I looked for the pressure at which the lattice parameter a of Na3CuI4 (R-3m) hits 4.3008 Å (tolerance 0.0050 Å), using PBEsol+U in the unnamed code. Runs are only available at 0, 0.5, 1, 1.5 and 2 GPa.

At 0 GPa the result is 4.3313 Å. The value is too high, and since pressure usually shortens the lattice parameters, the next run uses 0.5 GPa. It gives 4.3025 Å. This is within the tolerance, and the search is done.